**Searching crystals of space group P4/mmm for a chosen density**

Goal: among 11 crystals of space group P4/mmm, find one whose density is 9.97 g/cm³ within 0.30 g/cm³. Method: revPBE calculations in VASP 6.6.1, one candidate after another.

For every candidate, the mean atomic mass is already known. It is listed in the table below.

| candidate | mean atomic mass (u) |
|---|---|
| Ge | 72.63 |
| NbRh | 97.91 |
| BAs | 42.87 |
| ZrB | 51.02 |
| TiO | 31.93 |
| B | 10.81 |
| FePt | 125.46 |
| Al2Cu | 39.17 |
| Zr3TiN4 | 47.20 |
| TaSbSe | 127.23 |
| TiPd | 77.14 |

Earlier results for crystals of space group P4/mmm show that those with a higher mean atomic mass mostly have a higher density. This rule guides the choice of the next candidate. Starting with ZrB, we obtain 4.84 g/cm³. The result is below the target. The next choice is a crystal with a higher mean atomic mass: NbRh, at 97.91 u. It gives 10.15 g/cm³. This matches the target of 9.97 g/cm³ within the tolerance, so this crystal is the one we are looking for.